**Finding the strain along [11-20] under uniaxial stress that gives SiC (NiAs type) a wanted density**

We want to find the strain along [11-20] under uniaxial stress at which SiC (NiAs type) attains a density of 4.045 g/cm³, to within 0.006 g/cm³. This is done with a series of calculations using LDA in SIESTA. The calculations, however, can only be carried out at -2, -1, 0, +1 and +2 %, and at no other settings.

We begin at 0 %, where the calculation yields 4.017 g/cm³. The result up to this point is too low. It is known that stretching a crystal usually lowers its density, so the setting has to be shifted accordingly, and with -2 % the calculation gives 4.080 g/cm³.

Drawing a straight line through the two latest results, we expect the target near -0.9 %. We therefore run at -1 %, the closest setting available, and obtain 4.048 g/cm³. This meets the target of 4.045 g/cm³ within the tolerance, and so the search is finished.